Finding the strain along [001] under uniaxial stress that gives LiBeP (P4/nmm) the wanted mean nearest-neighbour distance

At what strain along [001] under uniaxial stress does the mean nearest-neighbour distance of LiBeP (P4/nmm) come to 2.339 Å (within 0.001 Å)? To find out, we ran PBEsol calculations in VASP. The available settings are -0.75, 0, +0.75 and +1.5 %, and no others can be run.

Our first run is at 0 %, with a result of 2.331 Å. We know that stretching a crystal usually moves its atoms apart. With the current value too low, that points toward +1.5 %, which comes out at 2.348 Å. A linear estimate based on the last two runs lands at about +0.71 %. The run at the nearest setting, +0.75 %, gives 2.339 Å. That lands within the tolerance, so we are done after three runs.